Using PET-OMAD-S in UPET, the elastic constant C33 is calculated for candidates from 12 crystals of space group I-4m2 in turn until one lies within 5.00 GPa of 96.78 GPa. The table lists the volume per atom of each candidate, taken from earlier calculations.

```
candidate   volume per atom (Å³)
Al2GaSb3                  28.930
Ga5SbN4                   14.299
MgHg2SeS2                 25.378
Cd5TeSe4                  29.303
YGa2N3                    13.341
GaIn2SbAs2                28.299
WGeO4                     13.791
Cd3TeS2                   27.642
Ga3SbP2                   22.639
AlGa4Sb5                  28.638
B3SbAs2                   14.952
In5BiSb4                  35.185
```

The candidates are crystals of space group I-4m2. For such crystals of space group I-4m2, earlier results link a larger volume per atom with a lower elastic constant C33 in most cases. The choice relies on this link.

1. The search starts with MgHg2SeS2, which gives 60.35 GPa.
2. Since the value is below the target, a crystal with a smaller volume per atom is chosen next. This is Ga3SbP2 (22.639 Å³), which gives 99.78 GPa.

This crystal is the one that was looked for, and the search ends here.